### Strain along [110] under uniaxial stress as a control on the volume per atom of AlAs (zinc blende)

My aim in this section is to find the strain along [110] under uniaxial stress at which AlAs (zinc blende) attains a volume per atom of 22.59 Å³, to within 0.03 Å³. The calculations were done with PBEsol, using VASP 6.6.1. Calculations are available only at the following settings: -3, -1.5, 0, +1.5 and +3 %.

The run at -1.5 %, with which I began, gives 22.75 Å³. The value so far is too high. Since stretching a crystal usually gives it more volume, I move to -3 %, which gives 22.57 Å³. That is close enough to 22.59 Å³, and the search is complete.